Can one of 11 crystals of two elements reach an effective electron mass of 0.893 mₑ? A match within 0.030 mₑ counts. We test candidates one after another with r2SCAN, run in VASP 6.6.1. For each candidate, the minimum direct gap comes from earlier calculations. They are listed here.

| candidate | structure | minimum direct gap (eV) |
|---|---|---|
| CaCl2 | Pnnm | 6.1 |
| Si7Ge3 | I-4m2 | 0.6 |
| K3P | Fm-3m | 1.5 |
| CdSe | wurtzite | 1.1 |
| Cu2S | Pn-3m | 1.7 |
| ZrO2 | P2_1/c | 4.2 |
| GaAs | wurtzite | 0.9 |
| NaSb | P2_1/c | 0.9 |
| GeTe2 | P4_12_12 | 1.2 |
| Si3N4 | P31c | 5.4 |
| PbF2 | P4_12_12 | 4.8 |

Earlier results for crystals of two elements show a pattern. Those with a larger minimum direct gap mostly have a larger effective electron mass. This guides the choice of the next candidate.

First up is K3P, with an effective electron mass of 0.201 mₑ.

The result is below the target. We turn to a crystal with a larger minimum direct gap: PbF2, at 4.8 eV. Its result is 0.689 mₑ.

Too low. CaCl2 has a larger minimum direct gap, namely 6.1 eV, so it comes next. It gives 0.910 mₑ.

That is close enough to 0.893 mₑ. The search among the crystals ends here.